Calculations with LDA, performed in FLEUR, are used to locate the biaxial strain in the (0001) plane at which AlBN2 (P3m1) has a band gap of 3.852 eV, within 0.030 eV. The crystal structures used here had previously been relaxed with PBEsol. Calculations are available only at the following settings: -3.6, -2.4, -1.2 and 0 %.

An initial run is made at 0 %, and it gives 4.053 eV.

With the extreme setting of the first run giving too high a result, every remaining candidate lay on a single side of it. Of these, -2.4 % was tried next, and the calculation returned 3.656 eV.

A straight line through the last two runs reaches the target at about -1.2 %. The nearest available setting is -1.2 %, which gives 3.865 eV.

That is close enough to the target of 3.852 eV, so the search stops after three runs.